# Crystals of four elements: looking for a given volume per atom

This search goes through 9 crystals of four elements to find one with a volume per atom of 12.478 Å³ within 0.800 Å³. Candidates are calculated one by one using PET-OMat-S in UPET 0.3.1. Each candidate comes with a known mean atomic mass, listed below.

```
candidate,mean atomic mass (u)
Sc2MnFeO6 (Fm-3m),29.67
GeSnPb2Cl8 (Pm),74.11
Zn2PbSe2S (P-3m1),87.99
Ni3PdSiGe (Pmma),63.87
InTlBrCl (P4mm),108.64
Rb2ScAgBr6 (Fm-3m),80.32
NbVMoO6 (Cm),37.31
ScRe2SiC (Cmcm),91.49
Cu3Ag2PdSn2 (Pm),93.78
```

We can use a trend from earlier results here. For crystals of four elements, those with a higher mean atomic mass mostly also have a larger volume per atom.

The search begins with Rb2ScAgBr6. Its volume per atom is 33.762 Å³.

Since the result is too high, the next candidate should have a lower mean atomic mass. We take Sc2MnFeO6 (29.67 u) and get 10.583 Å³.

A linear estimate from the last two results points to a mean atomic mass of roughly 33.81 u. The closest candidate left is NbVMoO6, at 37.31 u, which gives 12.505 Å³.

This is the one we were looking for, found after three runs.